The question addressed here is which thickness of a film with (10-10) faces brings the electron affinity of CdS (wurtzite) to 4.293 eV, to within 0.040 eV, and it is answered by a series of HSE06@PBE calculations with GPAW 26.7.0. The geometries entering the calculations had been obtained earlier by relaxation with PBEsol. Only the settings 3.6, 7.1, 10.7 and 14.3 Å are admissible in the runs, which means that the search proceeds over these values alone.

The search opens with a run at 3.6 Å, which gives 3.439 eV. With the first run placed at the outermost setting and its result below the target, every remaining candidate lies on one side. The next step is 7.1 Å, and it gives 4.043 eV.

Moving on in the same direction, as the last step did not go far enough, we calculate at 14.3 Å and obtain 4.285 eV. With this value inside the tolerance, the search is complete after three runs.

The complete sequence of runs, from the first to the last, is given in the following table.

```
thickness (Å)  electron affinity (eV)
3.6                             3.439
7.1                             4.043
14.3                            4.285
```